We look among 15 crystals that contain phosphorus for one whose maximum zone-centre phonon frequency without LO shift is 404.6 cm⁻¹, to within 6.0 cm⁻¹. Each candidate is calculated separately with MACE-MPA-0 in MACE 0.3.16.

From earlier calculations, the mean nearest-neighbour distance of each candidate is already known:

| candidate | mean nearest-neighbour distance (Å) |
|---|---|
| Y2Mg3P4 (P-43m) | 2.648 |
| Nb2AsP (Cc) | 2.549 |
| Ga5SbAs4P2 (R3) | 2.443 |
| HfP2 (P6/mmm) | 2.584 |
| Sr4Bi2PN (Amm2) | 2.872 |
| In4SbAsP2 (R3m) | 2.627 |
| P2TeO2 (I4/mmm) | 2.278 |
| Zn3AsP (Pmm2) | 2.501 |
| Al3CuP2Se2 (P-4m2) | 2.395 |
| MgIn4P4O (P-43m) | 2.357 |
| VCrP2 (Imm2) | 2.342 |
| BaMnBiP (I4/mmm) | 2.867 |
| Y2PTe2Se (P-3m1) | 2.850 |
| ZrHfNiP (Pm) | 2.494 |
| Cr3SnP (P-42_1m) | 2.337 |

Among crystals that contain phosphorus, a larger mean nearest-neighbour distance has mostly gone with a lower maximum zone-centre phonon frequency without LO shift in earlier results, so the search uses that.

Starting with BaMnBiP, we get a maximum zone-centre phonon frequency without LO shift of 258.9 cm⁻¹. Too low. So next a crystal with a smaller mean nearest-neighbour distance: Al3CuP2Se2, whose mean nearest-neighbour distance is 2.395 Å. It gives 423.6 cm⁻¹. Join the last two results with a straight line and the target falls at a mean nearest-neighbour distance near 2.449 Å. We take Ga5SbAs4P2, with 2.443 Å, and get 319.6 cm⁻¹. So this is where the search stops. Going by the results so far and the rule we used to pick candidates, the crystal we want should have a mean nearest-neighbour distance between 2.395 Å and 2.443 Å. None of the untried candidates falls in that range. The closest we got was Al3CuP2Se2's, at 423.6 cm⁻¹.